Target: a density of 5.28 g/cm³ (tolerance 0.01 g/cm³) for Ga5SbAs4 (R3m), to be reached by adjusting the biaxial strain in the (10-10) plane. Method MACE-MPA-0, code MACE 0.3.16. The choice of setting is restricted to -3, -2, -1 and 0 %.

A first calculation at 0 % yields 5.15 g/cm³. The current value is too low. Since stretching a crystal usually lowers its density, the next run uses -1 %, which gives 5.21 g/cm³. From the last two runs, a linear estimate gives roughly -2.2 %. The closest setting that can be used is -2 %. It yields 5.28 g/cm³. This is within the tolerance, and the search ends after three runs.